Choosing the share of Ga replaced by In at which Ga3AsP2 (Cc) attains a required estimated Vickers hardness

At which share of Ga replaced by In does the estimated Vickers hardness of Ga3AsP2 (Cc) reach 5.9 GPa, to within 0.1 GPa? Calculations with PET-OMat-S in UPET are used to find out. Only the settings 33.3, 66.7, 83.3 and 100 % are available for calculation.

The first run, at 83.3 %, gives 4.7 GPa. The value is too low. A single run cannot tell us in which direction to move, so we try 66.7 % next, which gives 5.1 GPa. A linear estimate from the last two runs puts the target at roughly 33 %. We therefore run at 33.3 %, the closest available setting, and obtain 5.8 GPa. The result falls within the tolerance, so no further runs are needed. In all, three runs were made.

All of the runs set out above are collected in the following table, in the order in which they were made.

```
share replaced (%)  estimated Vickers hardness (GPa)
83.3                                             4.7
66.7                                             5.1
33.3                                             5.8
```